**The minimum direct gap of ZrSiC2 (Cm) as a function of strain along [001] under uniaxial stress**

In this example, runs with PBE in GPAW are made at different settings of strain along [001] under uniaxial stress until the minimum direct gap of ZrSiC2 (Cm) lies within 0.009 eV of 0.151 eV. For this question, the available settings are -3, -2, -1 and 0 % only.

At 0 %, the starting point, the result is 0.343 eV. An extreme setting was used first, and the value it produced is above the target. Because no setting lies further out, the search proceeds inward to -2 %, which gives 0.213 eV.

A straight line through the last two runs reaches the target at about -3.0 %. The nearest available setting is -3 %, which gives 0.154 eV. Since this value is within the tolerance, no further run is needed. In total, the search took three runs.